Among 13 crystals of space group P3m1 that contain phosphorus, the aim is to find a crystal with a band gap of 0.81 eV, within 0.07 eV. The calculations use r2SCAN+D3(BJ) in GPAW and treat one candidate at a time. All structures used here had first been relaxed with r2SCAN. For every candidate, the mean atomic mass is known in advance. The values are as follows.

```
candidate    mean atomic mass (u)
Ga6As5P                      68.7
In6SbAs4P                    95.1
AlGa2P3                      43.2
Al2Ga4As3P3                  54.2
In6SbAs3P2                   91.4
GaIn2BiP2                    95.0
AlGaPN                       35.4
InBSbP                       69.6
In2SbP                       95.6
Ga3AsP2                      57.7
GaIn2SbP2                    80.5
Ga5InP6                      54.1
Al3As2P                      43.6
```

Since earlier results for crystals of space group P3m1 that contain phosphorus show that those with a higher mean atomic mass mostly have a smaller band gap, the mean atomic mass of each candidate offered a guide to where its band gap would lie.

The search starts with InBSbP, which gives a band gap of 0.00 eV. This is too low, so a crystal with a lower mean atomic mass is next: Al3As2P, whose mean atomic mass is 43.6 u. It gives 1.75 eV. According to a straight line through the last two results, a mean atomic mass of about 57.6 u should meet the target. The closest of the remaining crystals is Ga3AsP2, with 57.7 u, which gives 1.67 eV. This is too high, so a crystal with a higher mean atomic mass is next: Ga6As5P, whose mean atomic mass is 68.7 u. It gives 1.07 eV. Taken together, the results so far and the rule that guided the search place the mean atomic mass of the wanted crystal between 68.7 u and 69.6 u. None of the candidates still untried falls within that interval, so the search ends here after four runs. The closest result was that of Ga6As5P, at 1.07 eV.